### Matching a set density within crystals of space group R-3m that contain selenium

Among 9 crystals of space group R-3m that contain selenium, a density of 8.0 g/cm³ (tolerance 0.1 g/cm³) is sought. Each candidate is calculated in turn with PET-OMat-S+D3(BJ) using UPET 0.3.1. For all candidates, the mean atomic mass is known beforehand:

| candidate | mean atomic mass (u) |
|---|---|
| Sc2Se3 | 65.4 |
| SrMgSe2 | 67.5 |
| Y2Se3 | 82.9 |
| MgGa2Se4 | 68.5 |
| MgSc2Se4 | 61.4 |
| La2Se3 | 102.9 |
| PbBi6Se10 | 132.4 |
| Bi2Te2Se | 150.4 |
| CsPt2Se3 | 126.7 |

The choice follows a trend seen in earlier results for crystals of space group R-3m that contain selenium: where the mean atomic mass is higher, the density is mostly higher.

The search starts with Y2Se3, which gives 5.0 g/cm³.

The result falls short of the target. Next is a crystal with a higher mean atomic mass, Bi2Te2Se (150.4 u), which gives 7.9 g/cm³.

It matches the target of 8.0 g/cm³. Search complete after two runs.